Which of 10 sheets that contain tungsten has a band gap of 1.62 eV, to within 0.06 eV? We calculate the band gap with PW91 in GPAW, one candidate at a time. The following table collects the mean nearest-neighbour distance of the candidates, as found in earlier calculations.

```
candidate,mean nearest-neighbour distance (Å)
WSeS,2.465
W2Se3S,2.483
WSe2,2.548
WMoSe3S,2.481
WTe2,2.737
NbWSe4,2.579
VWSe4,2.521
W3MoTe8,2.734
W2Te3S,2.577
TaWSe4,2.581
```

Earlier results for sheets that contain tungsten show that those with a larger mean nearest-neighbour distance mostly have a smaller band gap. This guides the choice of the next candidate. We start with W2Te3S, whose band gap comes out as 1.13 eV. The value is below the target, so we turn to a crystal with a smaller mean nearest-neighbour distance. For VWSe4, at 2.521 Å, the result is 0.00 eV. The result for VWSe4 runs against the guide and away from the target, which shows that the mean nearest-neighbour distance alone does not settle the matter. The search continues. To bring the value up, we pick WSeS, whose mean nearest-neighbour distance of 2.465 Å is smaller. This yields 1.68 eV. Since the result lies within the tolerance, this is the crystal sought and no further candidates need checking.